We look for the strain along [11-20] under uniaxial stress at which AlAs (wurtzite) has a band gap of 1.285 eV. A difference of 0.020 eV is allowed. The runs use PBEsol in VASP. We can only run the calculation at -3.6, -2.4, -1.2 and 0 %. No other settings are available.

We begin with 0 % and obtain 1.612 eV. We started at an extreme setting. The value there is too high. This leaves settings on one side only. Next comes -2.4 %, with a result of 1.407 eV. A straight line through the last two runs reaches the target at about -3.8 %. The nearest available setting is -3.6 %. It gives 1.284 eV. It is within the tolerance. So three runs were enough to reach the target.